Finding the biaxial strain in the plane normal to [110] that gives CoCl3 (ReO3 type) a chosen volume per atom

We seek the biaxial strain in the plane normal to [110] at which CoCl3 (ReO3 type) has a volume per atom of 25.80 Å³, to within 0.06 Å³. The answer comes from PBE calculations run in the unnamed plane-wave code. Calculations are available only at -1.95, -1.47, 0 and +1.8 %.

The first setting tried is 0 %. It gives 25.28 Å³.

Because stretching a crystal usually gives it more volume, the search can respond to a value that is too low in a definite way. It continues with +1.8 %. That run gives 25.84 Å³.

This lies within the tolerance of the target, and the search ends.

The exact target of 25.80 Å³ would correspond to about +1.671 %, by interpolation between the runs.